The question is at which share of N replaced by P the Debye temperature of AlN (zinc blende) reaches 599 K, within 20 K. Calculations with PBE in SIESTA answer it. The only settings that can be computed are 0, 25, 50, 75 and 100 %.

The first setting tried is 100 %. The calculation gives 540 K. The first run was made at a setting at one end of the range, and its value was too low, so only settings on one side remain. The next run therefore uses 50 %, which gives 639 K. Drawing a straight line through the last two results gives about 70 % for the target. The nearest setting available is 75 %. It yields 598 K. The target of 599 K is met at 75 %, with 598 K.